Finding the strain along [100] under uniaxial stress that gave CoPtSiGe (Pmc2_1) a set density

Task: find the strain along [100] under uniaxial stress at which the density of CoPtSiGe (Pmc2_1) reached 10.36 g/cm³, within 0.01 g/cm³. Calculations were run with PBE in VASP. Runs were possible only at -4.5, -3, -1.5 and 0 %.

A first calculation at 0 % gave 10.31 g/cm³. Since the value was too low and stretching a crystal usually lowers its density, the setting was moved to −3 %. That run gave 10.39 g/cm³.

From a straight line through the last two points, the target lay at about −1.9 %. At −1.5 %, the nearest available setting, the result was 10.35 g/cm³. That met the target within the tolerance. The search was closed after three runs.